## Finding the pressure at which Os (hcp) has a given lattice parameter a

Find the pressure for which the lattice parameter a of Os (hcp) equals 2.7270 Å, within 0.0010 Å. The calculations use PBEsol and run in SIESTA 5.4.2. The runs can be done at 0, 2.5, 5 and 7.5 GPa. No other settings are possible.

Start with 0 GPa. The calculation returns 2.7290 Å.

The value so far is too high. We know that pressure usually shortens the lattice parameters. So the next setting is 5 GPa, on the side this points to. It gives 2.7181 Å.

Now the target is bracketed by 0 GPa and 5 GPa. A run at 2.5 GPa gives 2.7234 Å.

The search ends without a match. The results for 0 GPa and 2.5 GPa lie on either side of 2.7270 Å. Both miss the tolerance. We report 0 GPa, which comes closest with 2.7290 Å. Drawing a straight line between the two results gives about 0.9 GPa for the target.